**The biaxial strain in its plane at which SnSe (single layer) reaches a chosen ionisation energy**

At which biaxial strain in its plane does SnSe (single layer) have an ionisation energy of 4.630 eV, within 0.010 eV? To find out, we run LDA calculations in Quantum ESPRESSO at several settings. The calculations use crystal structures that had already been relaxed with another method, PBE. Here the available settings are 0, +0.75, +1.5 and +2.25 %, and results exist for no others.

We begin at +1.5 % and obtain 4.831 eV. This is too high, and with a single run it is not clear which way to go, so a second run is made at 0 %. It gives 4.628 eV. The result agrees with 4.630 eV to within the tolerance, and no further runs are needed.